We have 13 crystals of four elements and want the one with a volume per atom of 13.4 Å³, allowing 0.3 Å³. The volume per atom is calculated with PBE in VASP for one candidate at a time. Each candidate comes with a known mean atomic mass, shown in this table.

```
candidate,mean atomic mass (u)
Sc4FeCo3Rh4 (P2/m),69
Cd3Ni2Ru2B2 (P4/mmm),75
CoNi3Ag2Sn2 (Pm),86
ZrVMo2Si4 (Pmm2),56
Zr2HfTiN4 (P-6m2),58
GaInCu2O4 (P2/m),47
GdNi2B2C (I4/mmm),51
RbSmFeS3 (Cmcm),65
Cu2Ag3PdSn2 (Pm),99
Pd2Pt2Si3Ge (Pm),95
SrMn4PbO6 (Cmmm),51
PrMn2Ge2C (P4/mmm),68
Cu3Au4PdSn4 (C2/m),130
```

To choose the next candidate, we use a trend seen in earlier results for crystals of four elements: those with a higher mean atomic mass mostly have a larger volume per atom. We start with Cu2Ag3PdSn2. Its volume per atom is 17.3 Å³. The value is too high, so we choose Cd3Ni2Ru2B2, which has a lower mean atomic mass of 75 u. The calculation gives 13.3 Å³. We are within the tolerance now, so the search stops here with this crystal after two runs.